This search covers 14 crystals of space group R3m that contain oxygen. The goal is a band gap of 1.923 eV within 0.200 eV, and we calculate candidates one at a time using LDA in VASP. Earlier calculations give the formation energy of each candidate, listed below.

```
candidate  formation energy (eV/atom)
GaAgSeO                         −0.60
CaPt3PbO8                       −1.38
Ga3PO7                          −2.37
BaSrTi2O6                       −3.56
HfSi3O8                         −3.18
Si3SnO8                         −2.65
YInCdO4                         −2.30
CaSnO3                          −2.50
Sc3PO7                          −3.52
BaSrZr2O6                       −3.67
MgSn2O4                         −1.96
NiPdSeO                         −0.45
ScZnAlO4                        −3.13
GaAgSO                          −0.77
```

In earlier results for crystals of space group R3m that contain oxygen, the ones whose formation energy is higher mostly have a band gap that is smaller, so the formation energy is a useful guide here.

The search begins with NiPdSeO. Its band gap is 0.000 eV. That is too low, so a crystal with a lower formation energy is next: MgSn2O4, whose formation energy is −1.96 eV/atom. It gives 0.000 eV. Too low a value calls for a lower formation energy. The candidate HfSi3O8, with −3.18 eV/atom, is calculated next and gives 4.414 eV. From a straight line through the last two results, the target lies at a formation energy of about −2.49 eV/atom. The best match left is CaSnO3, with −2.50 eV/atom, and it gives 1.743 eV. This crystal meets the requirement, which finishes the search after four runs.